Calculations with LDA+SOC in GPAW are used to find which of 14 crystals of three elements has a minimum direct gap of 1.67 eV. Candidates are taken one by one, and a deviation of up to 0.09 eV is accepted. The crystal structures were relaxed beforehand with PBE.

The mean atomic mass of every candidate is known beforehand:

\begin{tabular}{lr}
\hline
candidate & mean atomic mass (u) \\
\hline
Al2GaP3 (Cm) & 36.10 \\
ScGaN2 (P3m1) & 35.67 \\
B4Sb3P (P-43m) & 54.94 \\
ZrPtGe (half-Heusler) & 119.64 \\
MgCdS2 (P3m1) & 50.21 \\
Si2GeC3 (P6\_3mc) & 27.47 \\
La2Se2S (P-6m2) & 93.56 \\
Mg2SeS (P3m1) & 39.91 \\
AlGa3P4 (Cm) & 45.01 \\
NaMgAs (P4/nmm) & 40.74 \\
Cd4SeS3 (P-43m) & 78.10 \\
Al2GaP3 (Cmc2\_1) & 36.10 \\
HfPtGe (half-Heusler) & 148.73 \\
BaTiO3 (R3m) & 46.64 \\
\hline
\end{tabular}

Earlier results for crystals of three elements show that those with a higher mean atomic mass mostly have a smaller minimum direct gap. This guides the choice of the next candidate.

The search starts with Mg2SeS, which gives 2.37 eV. Since the value is too high, B4Sb3P is chosen next for its higher mean atomic mass, 54.94 u. It gives 0.83 eV. A straight line through the last two results puts the target at a mean atomic mass of about 46.74 u. Of the remaining candidates, BaTiO3 comes nearest, with 46.64 u, and gives 2.94 eV. A linear estimate through the last two points gives a mean atomic mass of about 51.64 u. The nearest candidate still untried is MgCdS2, at 50.21 u, and it gives 1.62 eV. That settles it: this is the crystal that was looked for.